# Picking one of the crystals that contain hafnium by its transverse speed of sound

Which of 11 crystals that contain hafnium has a transverse speed of sound of 3.44 km/s, within 0.05 km/s? We calculate the transverse speed of sound with SevenNet-0 in SevenNet, one candidate at a time. The following table gives the known mean atomic mass for every candidate.

| candidate | structure | mean atomic mass (u) |
|---|---|---|
| Mg4HfTiO8 | P222_1 | 32 |
| ZrHf3Ti2N6 | C2/m | 67 |
| Lu2Hf2O7 | Fd-3m | 74 |
| Hf5As5O2 | C2/m | 108 |
| Hf2TiVO8 | Cm | 49 |
| HfWN | P31m | 125 |
| Sr2HfNbO6 | P4/mmm | 54 |
| HfSiC2 | P6_3mc | 58 |
| BaSrHfSnO6 | P2/m | 62 |
| ZrHf3N4 | Pm-3m | 85 |
| HfVW2N2 | P4mm | 104 |

When choosing among crystals that contain hafnium, it helps that a higher mean atomic mass has mostly gone with a lower transverse speed of sound in earlier results for such crystals. We let this guide the search.

1. Our first calculation is for HfWN, with a result of 2.16 km/s.
2. That is too low, so next we take a crystal with a lower mean atomic mass: ZrHf3Ti2N6, whose mean atomic mass is 67 u. It gives 3.30 km/s.
3. Too low. The next candidate should have a lower mean atomic mass, so we pick BaSrHfSnO6, with 62 u, and get 3.45 km/s.

This is the crystal we were looking for.